The aim is to find, among 14 point defects in crystals that contain tungsten, one with a change in volume per atom of -0.74 % (tolerance 0.10 %). Candidates are calculated one by one using rev-vdW-DF2 in VASP 6.6.1. Values of distance to the site's neighbours from earlier calculations are listed for every candidate below.

| candidate | crystal structure | defect | mean distance to neighbours (Å) |
|---|---|---|---|
| TaWTe2Se2 | P3m1 | 25% N, +2% biaxial strain in the (0001) plane | 2.145 |
| TiWSe4 | P-6m2 | Sc-doped, cell of 24 atoms | 2.650 |
| WMoSe4 | P-6m2 | Fe-doped, cell of 24 atoms | 2.467 |
| Nb2WMoS8 | P-6m2 | Br-doped, cell of 36 atoms | 2.650 |
| WMo3Te4Se4 | P3m1 | S-doped, cell of 48 atoms | 2.421 |
| TaWTeSe3 | P3m1 | Ga-doped, cell of 24 atoms | 2.757 |
| WMoSeS3 | R3m | Sb-doped, −1.5% biaxial strain in the (0001) plane, cell of 24 atoms | 2.797 |
| W4Te2SeS5 | Cm | 25% Ta | 2.490 |
| WMo2Se2S4 | P3m1 | As-doped, cell of 36 atoms | 2.549 |
| WMo3Te4S4 | Pm | Ta-doped, cell of 24 atoms | 2.611 |
| CrWSe4 | P-6m2 | Br-doped, cell of 24 atoms | 2.614 |
| TaWSeS3 | P3m1 | Te-doped, cell of 36 atoms | 2.728 |
| WMo3Te8 | P-6m2 | In-doped, cell of 36 atoms | 2.966 |
| W2Te3Se | P3m1 | 12.5% Ta | 2.684 |

Among point defects in crystals that contain tungsten, a larger distance to the site's neighbours has mostly gone with a larger change in volume per atom in earlier results. The search used this as a guide.

Ta-doped WMo3Te4S4 is calculated first and gives 0.58 %.

The value is above the target, so W4Te2SeS5 with 25% Ta is chosen for its smaller distance to the site's neighbours of 2.490 Å. Its result is 1.36 %.

Against expectation, W4Te2SeS5 with 25% Ta took the result away from the target. Clearly more than distance to the site's neighbours is involved. The search proceeds with the remaining candidates. With the result too high, the next choice is S-doped WMo3Te4Se4, which has a smaller distance to the site's neighbours (2.421 Å). The calculation gives -0.79 %.

The search ends with this crystal, whose result is within the tolerance.